Biaxial strain in the (001) plane as a means of setting the in-plane stress of Na3LiNb4O12 (C2)

The question addressed here is what biaxial strain in the (001) plane gives Na3LiNb4O12 (C2) an in-plane stress of −1.933 GPa, within 0.400 GPa. It is answered by a sequence of r2SCAN calculations in the unnamed plane-wave code. Calculations are available only at the following settings: -1.5, -0.75, +0.75 and +1.5 %.

At −1.5 %, the initial calculation yields −3.971 GPa.

So far the result is too low. It is known that more stretching needs more tensile stress. The search therefore moves to −0.75 %, which yields −1.940 GPa. The result is within the tolerance, so no further run is needed. In total, two runs were made.